Selection of a crystal with a prescribed band gap from crystals that contain germanium

Calculations with HSE06 in the unnamed plane-wave code are used to find, among 15 crystals that contain germanium, one whose band gap equals 1.482 eV within 0.200 eV. One candidate is calculated at a time. Before the present calculations, each structure was relaxed with r2SCAN.

Listed below is the mean atomic mass of each candidate, which is known beforehand.

```
candidate            mean atomic mass (u)
MgGeO3 (Cmcm)                        29.0
Zr3Ti3SiGe2 (P-62m)                  65.6
Zr6GeBi2 (P-62m)                    115.3
GeO2 (P3_121)                        34.9
CoPdGe2 (Pmc2_1)                     77.7
Si7GeC8 (R3m)                        22.8
AgGeBO4 (I-4)                        36.5
GeSnTe2 (C2/m)                      111.6
SiGe3O8 (Pmmm)                       31.2
Fe8Si7Ge (R3)                        44.7
ZrHfTiGeO8 (I-4)                     43.2
V2GeC (P6_3/mmc)                     46.6
Ge5SnN8 (R-3m)                       42.4
Si3Ge2 (R-3m)                        45.9
Hf3TaSiGe (Ama2)                    136.2
```

Among crystals that contain germanium, a higher mean atomic mass has mostly gone with a smaller band gap in earlier results, and the search uses this as a guide. The first candidate is Si3Ge2, with a band gap of 0.961 eV. This result is too low. A crystal with a lower mean atomic mass is therefore next. This is AgGeBO4, with a mean atomic mass of 36.5 u. It gives 3.615 eV. A linear estimate from the last two results places the target near a mean atomic mass of 44.1 u. The closest remaining candidate is Fe8Si7Ge, at 44.7 u, which yields 1.402 eV. This value lies within the tolerance, which identifies the crystal sought. The search stops after three runs.